**Searching crystals of space group Cm for a given band gap**

We search 12 crystals of space group Cm for a band gap of 0.825 eV, within 0.060 eV, calculating one candidate after another with PBE+D3(BJ) in GPAW. The atoms sit where a prior PBE relaxation put them. This table gives the known mean atomic mass for every candidate.

```
candidate     mean atomic mass (u)
AlGa3AsP3                     50.5
Ga4SbAsP2                     67.2
AlB5P6                        22.2
AlGaIn2As2P2                  67.3
In5Sb2As2P                    99.8
AlGa2InSb4                    96.0
Al2GaIn2P5                    50.8
ZnCdSn2O6                     51.1
Zn2CdHgTe4                   119.3
GaInAs2                       83.6
MgZn3S4                       43.6
Al2In3As2P3                   64.1
```

Earlier results for crystals of space group Cm show that those with a higher mean atomic mass mostly have a smaller band gap. We use this to choose the next candidate.

For GaInAs2, the first candidate, the band gap is 0.000 eV. Too low. We move to a lower mean atomic mass and take Al2GaIn2P5, with 50.8 u, which gives 1.469 eV. A straight line through the last two results puts the target at a mean atomic mass of about 65.2 u. The nearest remaining candidate is Al2In3As2P3, at 64.1 u, and it gives 0.839 eV. That matches the target 0.825 eV within the tolerance, so this is the crystal we wanted.